The target is a mean nearest-neighbour distance of 2.5380 Å for ZrHf2TiSi4 (Pm), with a tolerance of 0.0020 Å, and the setting to be varied is the biaxial strain in the (100) plane. The calculations are done with PBEsol in VASP. Only the settings -1.5, -0.75, 0, +0.75 and +1.5 % are available for the runs.

The search begins at 0 %, where the result is 2.5477 Å. So far the value is too high. Since stretching a crystal usually moves its atoms apart, the next setting should lie on the side that corrects this, and -0.75 % was chosen. It gave 2.5368 Å.

This meets the target: at -0.75 % the result is 2.5368 Å, close enough to 2.5380 Å. The search took two runs. A closer estimate follows from interpolating between the runs, which gives about -0.667 % for exactly 2.5380 Å.